Search over pressure for a set lattice parameter c in InGeSbTe4 (I-4m2)

For InGeSbTe4 (I-4m2), at which pressure does the lattice parameter c come to 11.2791 Å within 0.0300 Å? This is settled by PBEsol calculations in CP2K 2026.2. Only 0, 2, 4, 6 and 8 GPa are on offer as run settings.

Starting at 0 GPa, the result is 11.8682 Å. 2 GPa was chosen next because pressure usually shortens the lattice parameters and the last value was too high. It comes out at 11.6761 Å.

The last two runs, joined by a straight line, point to roughly 6.1 GPa. Running at 6 GPa, the nearest available, gives 11.3916 Å. On a straight line through the last two results, the target would lie at about 7.6 GPa. The nearest setting to hand is 8 GPa. It gives 11.2792 Å. This meets the target of 11.2791 Å to within the tolerance, and the search ends.